## Searching crystals of space group Amm2 that contain sulfur for a target band gap

Here the question is which of 9 crystals of space group Amm2 that contain sulfur gives a band gap of 0.56 eV. A deviation of 0.09 eV is allowed. The band gap is calculated candidate by candidate, using mBJ in VASP 6.6.1. A separate method was used for the structures. They were relaxed with PBE first. For each candidate, the mean atomic mass is known in advance. It is shown below.

```
candidate   mean atomic mass (u)
Cd4TeSe2S                   95.9
MgZn3SeS3                   49.4
Mg3ZnSeS3                   39.2
Zr2Pb2Se5S                 102.4
RbHf2AlS5O                  64.6
Cd4TeS3                     84.2
CaZn3S4                     45.6
CsHf2AlS5O                  69.3
KHf2AlS5O                   59.9
```

For crystals of space group Amm2 that contain sulfur, earlier results link two properties. When the mean atomic mass is higher, the band gap is mostly smaller. The search follows this trend.

1. KHf2AlS5O is calculated first. The result is 1.79 eV.
2. That is too high. So the next crystal should have a higher mean atomic mass. The choice is Cd4TeS3, with a mean atomic mass of 84.2 u. It gives 1.51 eV.
3. The result is above the target. A crystal with a higher mean atomic mass is needed. Zr2Pb2Se5S has a mean atomic mass of 102.4 u, and it gives 0.58 eV.

The search ends here. This crystal is the one sought.